We want the pressure at which MgZnTe2 (R3m) has a band gap of 2.029 eV, to within 0.008 eV, and we find it with r2SCAN calculations in VASP 6.6.1. Before these calculations, the structures had been relaxed with PBEsol. Runs are possible at 0, 0.5, 1 and 1.5 GPa, and at no other settings.

We start at 0 GPa and get 1.923 eV.

The opening run sat at one end of the range of settings, and its value was too low. With only one direction left to explore, we move to 1 GPa, which produces 2.002 eV.

On a straight line through the last two points, the target sits at about 1.34 GPa. The closest setting available is 1.5 GPa, with a result of 2.044 eV.

The search ends without a match. Settings 1 GPa and 1.5 GPa sit next to each other and bracket the target of 2.029 eV, but both results miss it by more than the tolerance. Of the two, 1.5 GPa comes closer, with 2.044 eV. Drawing a straight line between them puts the target at roughly 1.32 GPa.